**Setting the mean nearest-neighbour distance of ZnSnO3 (R-3) by thickness of a film with (0001) faces**

Which thickness of a film with (0001) faces gives ZnSnO3 (R-3) a mean nearest-neighbour distance of 1.97 Å? A deviation of up to 0.01 Å is accepted. The mean nearest-neighbour distance is calculated with PBEsol in GPAW. Only 4.7, 9.4, 14 and 18.7 Å are open to calculation.

At 18.7 Å, the result is 2.00 Å.

The result is too high, and the first run sat at the edge of the range. So only one direction is left. Running 9.4 Å gives 1.97 Å. So 9.4 Å is the answer. It gives 1.97 Å, within tolerance.